Adjusting the strain along [111] under uniaxial stress to reach a target density in ZnTe (zinc blende)

At which strain along [111] under uniaxial stress does the density of ZnTe (zinc blende) come to 5.448 g/cm³, within 0.004 g/cm³? This is found out here by a series of calculations with vdW-DF-C09, carried out in SIESTA. The choice of settings is limited, since a run can be set up only at 0, +1, +2 and +3 %.

At 0 %, the first run gives 5.532 g/cm³.

So far the result is too high. It is known that stretching a crystal usually lowers its density. Accordingly, +1 % is tried next, and 5.502 g/cm³ is obtained.

A linear estimate from the last two runs puts the target at about +2.8 %. Since the nearest setting that can be used is +3 %, the next run is made there. It gives 5.450 g/cm³.

This is within the tolerance, so the search is complete.